Calculations with PBE, run in GPAW, are made one candidate at a time to find which of 12 sodium vacancies reaches a defect formation energy of 5.02 eV, within 0.20 eV. The outward shift of the neighbours of each candidate is known from earlier calculations and is listed below.

\begin{tabular}{lrrr}
\hline
candidate & crystal structure & defect & mean outward shift of neighbours (Å) \\
\hline
Na2SeO4 & Fddd & Na vacancy, cell of 27 atoms & 0.13 \\
NaCuSe & Cmme & Na vacancy, +0.8\% biaxial strain in the (110) plane, cell of 23 atoms & -0.03 \\
Na5AgF6 & P2/m & Na vacancy (site 3 of 3), cell of 23 atoms & 0.13 \\
NaAlGe & P4/nmm & Na vacancy, cell of 23 atoms & -0.05 \\
Na3BrCl2 & P-6m2 & Na vacancy (next to 6 Cl), cell of 23 atoms & 0.14 \\
Na2Al2SiGe & P4mm & Na vacancy (next to 4 Al, 1 Ge, 4 Na and 4 Si), cell of 23 atoms & -0.05 \\
NaBr & R-3m & Na vacancy, +1.5\% biaxial strain in the (111) plane, cell of 31 atoms & 0.12 \\
KNaCl2 & R-3m & Na vacancy, cell of 27 atoms & 0.22 \\
NaBiBr2F2 & P4mm & Na vacancy, +2\% biaxial strain in the (001) plane, cell of 23 atoms & 0.11 \\
NaScO2 & R-3m & Na vacancy, cell of 27 atoms & 0.07 \\
NaAlO2 & R-3m & Na vacancy, +1.2\% biaxial strain in the (0001) plane, cell of 27 atoms & 0.04 \\
NaAgCl2 & P2/m & Na vacancy (site 2 of 2), cell of 23 atoms & 0.06 \\
\hline
\end{tabular}

Among sodium vacancies, a larger outward shift of the neighbours mostly goes with a higher defect formation energy, according to earlier results. The search uses this to choose the next candidate.

Calculating the Na vacancy in NaCuSe first gives a defect formation energy of 1.29 eV. Too low. A larger outward shift of the neighbours should help, so the Na vacancy in Na3BrCl2 (0.14 Å) comes next and yields 4.08 eV. A linear estimate from the last two results places the target near an outward shift of the neighbours of 0.20 Å. The closest remaining candidate is the Na vacancy in KNaCl2 (0.22 Å), which yields 4.87 eV. This crystal meets the target within the tolerance, which ends the search after three runs.